Screening crystals that contain indium for a target band gap

Among 10 crystals that contain indium, a crystal is sought whose band gap equals 3.85 eV to within 0.10 eV. Candidates are calculated one after the other with PBE0 in VASP 6.6.1. Prior to these calculations, all structures were relaxed with PBEsol. The table below lists the candidates together with their mean atomic masses, which are already known.

```
candidate  structure  mean atomic mass (u)
AlIn4Sb5         R3m                109.51
AlIn4P5          R3m                 64.11
GaIn2Sb3       I-4m2                110.77
Ga2InB2N5      I-4m2                 34.59
VInO4           Cmcm                 38.29
GaIn2As3       I-4m2                 87.35
In3SbAsP        P3m1                 95.35
In2SbAs        P-4m2                106.58
Sr2VInO6       Fm-3m                 43.70
GaInCu2S4        I-4                 54.98
```

Among crystals that contain indium, a higher mean atomic mass has mostly gone with a smaller band gap in earlier results, and the search makes use of this.

The search begins with GaIn2As3, which gives 1.15 eV.

With the value too low, VInO4 is chosen next for its lower mean atomic mass of 38.29 u. Its result is 5.41 eV.

A straight line through the last two results puts the target at a mean atomic mass of about 56.26 u. GaInCu2S4 comes nearest among those left, at 54.98 u. It gives 2.36 eV.

A straight line through the last two results puts the target at a mean atomic mass of about 46.83 u. Of the remaining candidates, Sr2VInO6 comes nearest (43.70 u), and it gives 3.84 eV.

This identifies the crystal sought, after four runs.